## Target density of AlBiO3 (R3m): scan over biaxial strain in the (0001) plane

Calculations with r2SCAN in VASP were run for AlBiO3 (R3m) to find the biaxial strain in the (0001) plane giving a density of 8.61 g/cm³, within 0.03 g/cm³. The available settings were -2.4, -1.2, 0, +1.2 and +2.4 %, and no runs were made at other values.

A first run was made at +1.2 %. It gave 8.26 g/cm³. The result was too low, and it is known that stretching a crystal usually lowers its density. The search therefore moved to −1.2 %, which gave 8.61 g/cm³. This was close enough to the target, and we stopped the search at that point.